For Ga2BiAs (P-4m2), which pressure gives a lattice parameter a of 5.2553 Å, to within 0.0020 Å? Calculations with r2SCAN, run in the unnamed code, will tell us. Calculations are possible at 0, 0.5, 1, 1.5 and 2 GPa, but not at any setting in between.

Starting at 0 GPa, we obtain 5.2647 Å. Our value is too high. It is known that pressure usually shortens the lattice parameters, so the search continues with 1 GPa. This gives 5.2490 Å. A straight line through the last two runs reaches the target at about 0.60 GPa. The nearest available setting is 0.5 GPa, which gives 5.2567 Å. The target of 5.2553 Å is met within the tolerance, and the search ends here.